The aim is to find the biaxial strain in the (110) plane at which Cd2SiSnP4 (I-4) reaches a maximum zone-centre phonon frequency without LO shift of 449.66 cm⁻¹, to within 2.00 cm⁻¹. We use r2SCAN calculations, run in the unnamed code. We can only run the calculation at -2.4, -1.2, 0, +1.2 and +2.4 %.

Our first run is at 0 % and gives 455.20 cm⁻¹. The result is too high, and with just one run the direction is unclear. We therefore try +1.2 %, which gives 448.33 cm⁻¹. That falls within the tolerance, which finishes the search after two runs. To hit 449.66 cm⁻¹ exactly, interpolation between the runs points to about +0.97 %.